The question taken up next concerns InAs (zinc blende): which share of As replaced by P gives it a longitudinal speed of sound of 4.83 km/s, to within 0.05 km/s? It is settled by calculations with MACE-MPA-0 in MACE 0.3.16. Calculations are available at 0, 25, 50, 75 and 100 % and at no other settings.

At 75 %, the starting point, the result is 4.59 km/s. With only one value, and that one below the target, the direction of the next step is not yet known. A run at 100 % is therefore added, giving 4.86 km/s. With this result inside the tolerance, the search stops here, having taken two runs. If the runs are interpolated, the setting for exactly 4.83 km/s comes out at about 97.2 %.